The question was at which share of Al replaced by Ti the density of Al (fcc) came to 4.20 g/cm³, within 0.09 g/cm³. This was answered by MACE-MPA-0 calculations in MACE. Only the settings 0, 25, 50, 75 and 100 % were available for runs.

Started at 25 %. Result: 3.44 g/cm³.

Too low. With only one point the direction was not known, so a second run followed at 75 %, giving 4.26 g/cm³.

The result lay within the tolerance, so the search stopped there.

Between the runs, interpolation gave about 71.3 % as the setting for exactly 4.20 g/cm³.